This record addresses the following question: at which biaxial strain in the (010) plane does the band gap of WMo3S8 (Pmm2) reach 1.17 eV, within 0.01 eV? The answer is determined by calculations with HSE06@PBE in GPAW. Structural relaxation was carried out separately, with PBE+D3(BJ), before the properties were computed. Results exist for the settings -2, -1, 0, +1 and +2 % only. Intermediate settings were not computed.

At 0 %, the initial calculation yields 1.27 eV.

Being too high, the result calls for a second run. With no direction known from one run, +2 % is chosen, giving 1.17 eV. This value lies within the tolerance of the target, and the search stops after two runs.